Which biaxial strain in the (001) plane brings the minimum direct gap of CaF2 (fluorite) to 10.624 eV, give or take 0.010 eV? The calculations below, done with PBE0@PBE in GPAW 26.7.0, settle it. Structures came from an earlier relaxation with PBEsol. Runs were only possible at -1, 0, +1 and +2 %, so the answer is limited to those points.

First try: +2 %, which gives 10.257 eV. With the first run at the end of the range already too low, the search could only move one way. Running 0 % gave 10.597 eV.

Right direction, not far enough. Going further to −1 % gives 10.630 eV. Close enough: the result is within tolerance, and three runs were needed in total. By interpolation between the runs, the setting for exactly 10.624 eV is near −0.82 %.